### Screening crystals of 5 elements by formation energy

There are 12 crystals of 5 elements to choose from, and the one wanted has a formation energy of −2.37 eV/atom, to within 0.10 eV/atom. Its formation energy is found by calculations with PBEsol in GPAW 26.7.0, done for one candidate after another.

The following table shows the volume per atom of the candidates, which is known from earlier calculations.

```
candidate               volume per atom (Å³)
Ba2SrCaTi4O12 (I4/mmm)                12.125
KBaHfNbO6 (F-43m)                     13.587
BaSrTiSnO6 (P4/mmm)                   12.964
ZrHfTiSiO8 (P2)                       11.945
Ta4Nb2AsPC4 (Cm)                      13.889
BaSrScTaO6 (F-43m)                    13.501
Sc4Zn4Cd2PdPt (Cm)                    17.331
Fe2TeSO8F2 (C2)                       12.790
ScTaNbAlO8 (Cm)                       12.707
MgHfZnSnO6 (R3)                       11.343
Zn3Al3As2PS3 (Cm)                     20.672
Au2HgSnSe3S (Cm)                      25.941
```

The choice of candidates was guided by a trend seen in earlier results for crystals of 5 elements: those with a larger volume per atom mostly have a higher formation energy. The search starts with Ta4Nb2AsPC4, which gives −0.20 eV/atom. This is too high, so the next candidate has a smaller volume per atom: MgHfZnSnO6, with 11.343 Å³. It gives −2.41 eV/atom. This result is close enough to the target of −2.37 eV/atom, so the search ends with this crystal after two runs.